Selection of crystals of space group P3m1 that contain platinum with a given formation energy

This section looks for a formation energy of -0.14 eV/atom, to within 0.01 eV/atom, among 10 crystals of space group P3m1 that contain platinum. The formation energy of each candidate is computed separately with PBE in Quantum ESPRESSO.

The following table gives each candidate with its volume per atom, taken from earlier calculations.

| candidate | volume per atom (Å³) |
|---|---|
| NiPtRu2 | 13.7 |
| NiPtGe | 14.6 |
| MnFeCo9Pt | 11.6 |
| FeNi2Pt | 12.6 |
| FeCoPt | 13.2 |
| MnCo9PdPt | 12.0 |
| NiPt2Rh | 14.3 |
| CoPtRuSi6 | 14.7 |
| FePdPt | 14.5 |
| FeNiPt | 13.1 |

For crystals of space group P3m1 that contain platinum, earlier results indicate that the formation energy is mostly lower where the volume per atom is larger. The choice of candidates follows this.

1. The search begins with NiPtGe. Its formation energy is -0.28 eV/atom.
2. Below the target, the search moves to a smaller volume per atom and takes NiPtRu2 (13.7 Å³). This gives 0.03 eV/atom.
3. A linear estimate from the last two results places the target near a volume per atom of 14.2 Å³. The closest remaining candidate is NiPt2Rh, at 14.3 Å³, with 0.04 eV/atom.
4. Contrary to the rule of thumb, NiPt2Rh lies further from the target. The volume per atom alone does not decide the result, and the search goes on. Being above the target, this calls for a larger volume per atom. FePdPt, at 14.5 Å³, gives -0.14 eV/atom.

With a result inside the tolerance, this is the crystal sought, found after four runs.